Our target is a band gap of 0.42 eV for Cd4Te3Se (P-43m), within 0.01 eV, and the setting to vary is the shear strain between [001] and [110]. Each run is a PBEsol calculation in VASP. The choice is limited, as the calculations can be carried out only at 0, +1.8, +3.6 and +5.4 %.

We begin at +5.4 %, which yields 0.38 eV.

The search began at an extreme setting, and the result came out too low. That leaves settings on one side only. Trying +1.8 % next gives 0.46 eV.

Drawing a straight line through the two most recent results puts the target near +3.6 %. We run at +3.6 %, the closest setting on offer, and get 0.42 eV.

Close enough to the target of 0.42 eV, that result ends the search.